We look for the pressure at which H2C4SN (P2_1/c) has a density of 2.08 g/cm³, within 0.02 g/cm³. The runs use r2SCAN+D4 in the unnamed plane-wave code. Admissible settings: 0, 1.5, 3, 4.5 and 6 GPa. No intermediate values can be computed.

Starting at 0 GPa gives 1.72 g/cm³. The value so far is too low. Since pressure raises the density, the next run uses 3 GPa. It gives 1.98 g/cm³. From the last two runs, a straight line puts the target near 4.2 GPa. Taking the closest setting, 4.5 GPa, gives 2.07 g/cm³. This meets the target 2.08 g/cm³ within the tolerance. The search ends, having taken three runs.